Which of 9 crystals of space group P3m1 has a Young's modulus of 56 GPa, within 10 GPa? We calculate the Young's modulus with PET-OMat-S in UPET, one candidate at a time.

The table below lists the mean nearest-neighbour distance for every candidate, taken from earlier calculations.

```
candidate	mean nearest-neighbour distance (Å)
CsNaNbSe2	2.89
Cr2Mo2CN3	2.09
MgHg5Te3Se3	2.75
CdSnP2	2.54
Co6Pt2SiGe3	2.39
ZrGeSnC	2.30
Mg4Cd4Te7Se	2.78
GaCuSeS	2.33
Hf3Al2W3C4	2.29
```

Earlier results give us a rule of thumb for crystals of space group P3m1. When the mean nearest-neighbour distance is larger, the Young's modulus is mostly lower. This guides which candidate we try. We start with ZrGeSnC. The result is 88 GPa. That is too high. So next we pick a crystal with a larger mean nearest-neighbour distance: GaCuSeS, at 2.33 Å. It gives 55 GPa. That is close enough to 56 GPa. This crystal is the one we wanted.